Searching crystals that contain silicon for a chosen minimum direct gap

The question here is which of 9 crystals that contain silicon has a minimum direct gap of 1.825 eV, within 0.200 eV. The minimum direct gap is calculated one candidate at a time with PBE0@PBE in GPAW. Before these calculations, the crystal structures were relaxed with PBE, which is another method. For every candidate, the mean atomic mass is already available, as shown below.

| candidate | mean atomic mass (u) |
|---|---|
| Si3N4 (P31c) | 20 |
| SiO2 (P4_12_12) | 20 |
| SiGe5 (Imm2) | 65 |
| HfSi3O8 (P2/m) | 33 |
| SiGe (R-3m) | 50 |
| BeSiN2 (I-42d) | 16 |
| SiGeSnS6 (Cc) | 46 |
| HfSiO4 (I4_1/a) | 45 |
| SiPN3 (Amm2) | 20 |

Earlier results for crystals that contain silicon show that those with a higher mean atomic mass mostly have a lower value of the minimum direct gap. This was used to guide the choice of candidates.

Starting with SiGeSnS6, the minimum direct gap comes out as 3.552 eV. The result lies above the target, so SiGe5 is tried next, as its mean atomic mass is higher (65 u). It gives 1.299 eV. The result lies below the target, so SiGe is tried next, as its mean atomic mass is lower (50 u). It gives 1.959 eV. This result is close enough to the target of 1.825 eV, so the search ends with this crystal after three runs.